**Which of the crystals of space group R3m reaches a chosen density of states near the Fermi level**

Among 14 crystals of space group R3m, we seek a density of states near the Fermi level of 0.099 states/eV per atom, allowing a deviation of 0.020 states/eV per atom. Calculations with PBEsol in VASP 6.6.1 proceed one candidate at a time. For each candidate, the volume per atom is already known from previous calculations. The table collects these values.

```
candidate,volume per atom (Å³)
ZnHgTeS,26.5
Zn4CuO5,11.7
TiNbMoC2,11.9
Fe2NF,10.8
HfV4CN4,9.1
BaNb3O6,12.1
In2Pd3PCl,18.6
TaNbC,13.8
CaSiGe,22.7
TiNbAl3Ni3,13.5
AlCuIN,17.9
Li2CdGe2Sn,20.8
In5As4N,25.5
Y2Hf3PC4,14.5
```

The choice of the next candidate follows a trend seen in earlier results for crystals of space group R3m: a larger volume per atom mostly comes with a lower density of states near the Fermi level.

The search starts with BaNb3O6. Its density of states near the Fermi level is 0.335 states/eV per atom.

The value lies above the target. We therefore choose In2Pd3PCl, with a larger volume per atom of 18.6 Å³, and obtain 0.352 states/eV per atom.

Here In2Pd3PCl departs from the expected trend and moves away from the target, so more than the volume per atom matters. The search continues. Since the result exceeds the target, the next candidate has a larger volume per atom. We take In5As4N (25.5 Å³) and find 0.097 states/eV per atom.

The crystal therefore satisfies the condition, and the search stops here.